We look for a band gap of 0.9 eV, within 0.1 eV, among 9 crystals that contain tin. Each candidate is calculated in turn with LDA in GPAW. Structural relaxation was done first, with PBE, and the calculations here were run on the resulting structures. We already have the mean atomic mass for all candidates, as listed here.

```
candidate	structure	mean atomic mass (u)
Si3SnO8	C2	27.6
CdSnO3	R32	55.8
Ni2CuSn	F-43m	74.9
InSn3	I4/mmm	117.7
ZrSnSe2S2	C2	72.0
Hf3GeSnC3	P3m1	95.4
Ba3Hf2SnO9	P4/mmm	68.8
In3Sn	I4/mmm	115.8
HfZn2SnO6	R3	52.4
```

To choose among the candidates, we use what earlier results show for crystals that contain tin: a higher mean atomic mass mostly comes with a smaller band gap.

1. We start with Ba3Hf2SnO9. Its band gap comes out as 2.2 eV.
2. The result is too high. We move to a crystal with a higher mean atomic mass, Hf3GeSnC3 (95.4 u), which gives 0.0 eV.
3. A straight line through the last two results puts the target at a mean atomic mass of about 84.5 u. Of the crystals left, Ni2CuSn comes nearest, at 74.9 u, and gives 0.0 eV.
4. Too low, so a lower mean atomic mass is wanted next. ZrSnSe2S2, with 72.0 u, gives 0.9 eV.

The result is within the tolerance. This is the crystal we were searching for.